The target is a density of 3.81 g/cm³ for ScB2 (P6/mmm), with a tolerance of 0.01 g/cm³. We vary the pressure and calculate each setting with PBEsol in Quantum ESPRESSO 7.5. We can run the calculation at 0, 3, 6 and 12 GPa, and at no other setting.

At 0 GPa, the first calculation gives 3.75 g/cm³. The result so far is too low, and pressure raises the density. On that basis the search continues with 6 GPa, which returns 3.86 g/cm³. The last two points, joined by a straight line, suggest about 3.3 GPa. We take the nearest available setting, 3 GPa, which gives 3.80 g/cm³. This is within the tolerance, so the search ends here.

The runs discussed above are listed in the table that follows, in the order they were performed.

```
pressure (GPa),density (g/cm³)
0,3.75
6,3.86
3,3.80
```